Search among crystals of space group P4/mmm for a target Debye temperature

Which of 15 crystals of space group P4/mmm has a Debye temperature of 303.3 K, within 10.0 K? The Debye temperature is calculated for one candidate at a time, with PET-OMat-S in UPET.

The following table lists the candidates together with their volume per atom, taken from earlier calculations.

| candidate | volume per atom (Å³) |
|---|---|
| Zr2TiTaN4 | 11.2 |
| CoCu | 11.4 |
| BaCaMn2O6 | 11.9 |
| Nb2Ru9Mo | 14.7 |
| Co9Ni2Pt | 11.3 |
| LaCoNiGe2 | 17.4 |
| Cr5AlSi4 | 12.5 |
| TiAl5Co | 15.4 |
| Mn4Co3Pd | 12.5 |
| Ca3FeCu2O6 | 12.3 |
| HfTaC2 | 11.8 |
| Zn2Ru4GeSn | 14.6 |
| Ti3NbN4 | 10.0 |
| La2ZnAu | 26.8 |
| La2ZnSiO6 | 11.5 |

For crystals of space group P4/mmm, earlier results indicate that the Debye temperature mostly falls as the volume per atom rises. Candidates were therefore chosen on this basis.

The first candidate is La2ZnSiO6, and its Debye temperature comes out as 518.1 K. With the result too high, LaCoNiGe2 is taken next, as its volume per atom of 17.4 Å³ is larger. It gives 300.1 K. The target 303.3 K is thereby met, so this crystal was taken as the one looked for.